For Cu (fcc), the biaxial strain in the plane normal to [001] is sought at which the shortest interatomic distance equals 2.479 Å to within 0.004 Å. The calculations use r2SCAN in the unnamed plane-wave code. Only the settings -3, -2.5, -2, -1.5, -1, -0.5 and 0 % are available for runs.

A first run is made at 0 %. It gives 2.530 Å. It is known that stretching a crystal usually moves its atoms apart. With the current value too high, this points to -1.5 % as the next setting, which gives 2.491 Å. The last two runs, joined by a straight line, point to about -1.96 %. At -2 %, the nearest setting available, the result is 2.479 Å. The result lies within the tolerance of the target value, so the search is complete after three runs.